Here's the question. At what thickness of a film with (001) faces does the minimum direct gap of CaSe (rock salt) reach 2.476 eV, within 0.005 eV? We answer it with RPBE calculations in SIESTA 5.4.2. One thing to know: the crystal structures came from an earlier relaxation with PBE. We can't pick any setting we like. We can run at 8.9, 11.9, 14.9 and 17.9 Å, and only there.

At 17.9 Å, the result is 2.415 eV. That's our starting point.

The first run used the extreme setting. Its value came out too low. That leaves one direction. We try 11.9 Å and get 2.478 eV.

That is close enough to 2.476 eV. The search is done after two runs.